Using LDA in Quantum ESPRESSO, we work through 11 crystals of space group P-3m1, one at a time, in search of a mean nearest-neighbour distance of 2.56 Å within 0.03 Å. For all candidates, the mean atomic mass is known in advance, as the following table shows.

\begin{tabular}{lr}
\hline
candidate & mean atomic mass (u) \\
\hline
GeSn & 95.67 \\
MgBe2N2 & 14.07 \\
CaZn2P2 & 46.56 \\
WMo3N4 & 65.96 \\
Sr2CaF6 & 36.59 \\
CaMg2Sb2 & 66.44 \\
HfMoP2 & 84.10 \\
NbCrMo2N4 & 49.10 \\
NbTeSe & 99.83 \\
TiNbAlC & 44.94 \\
SrAl2H2 & 28.72 \\
\hline
\end{tabular}

Earlier results establish a rule that holds for crystals of space group P-3m1: the mean atomic mass and the mean nearest-neighbour distance mostly rise together. This rule steers the search. We calculate CaZn2P2 first and obtain 2.47 Å. We continue with WMo3N4, whose mean atomic mass is higher at 65.96 u, because the last result is too low. This yields 2.14 Å. Contrary to the rule of thumb, WMo3N4 takes the result further from the target, which shows that the mean atomic mass is not all that counts. We continue with NbTeSe, whose mean atomic mass is higher at 99.83 u, because the last result is too low. This yields 2.64 Å. A linear estimate from the last two results places the target near a mean atomic mass of 94.41 u. The nearest remaining candidate is GeSn (95.67 u), which yields 2.58 Å. This crystal meets the target of 2.56 Å, and the search stops.